The aim is to find, among 11 crystals of space group P-43m that contain oxygen, a crystal with a maximum zone-centre phonon frequency without LO shift of 509.04 cm⁻¹ within 8.00 cm⁻¹. Candidates are calculated one after another with MACE-MPA-0 in MACE. The known values of the mean atomic mass for all candidates are as follows.

| candidate | mean atomic mass (u) |
|---|---|
| Zr3GeO8 | 39.52 |
| Cu4SeO | 58.19 |
| MgCu3O4 | 34.87 |
| La4MgP4O | 71.98 |
| MgIn4P4O | 62.35 |
| Y4MgP4O | 51.98 |
| Zn3CdO4 | 46.57 |
| KLi7O4 | 12.64 |
| Cu4SO | 50.37 |
| Au4SO | 139.32 |
| MgSc4P4O | 34.40 |

Earlier results for crystals of space group P-43m that contain oxygen show that those with a higher mean atomic mass mostly have a lower maximum zone-centre phonon frequency without LO shift. This guides the choice of candidates.

1. The search begins with Au4SO. Its maximum zone-centre phonon frequency without LO shift is 387.24 cm⁻¹.
2. Since the value is too low, we turn to La4MgP4O, with a lower mean atomic mass of 71.98 u. The result is 396.13 cm⁻¹.
3. This is too low, so a crystal with a lower mean atomic mass is tried next: MgSc4P4O, whose mean atomic mass is 34.40 u. It gives 504.00 cm⁻¹.

This crystal is the one that was looked for, and the search ends here.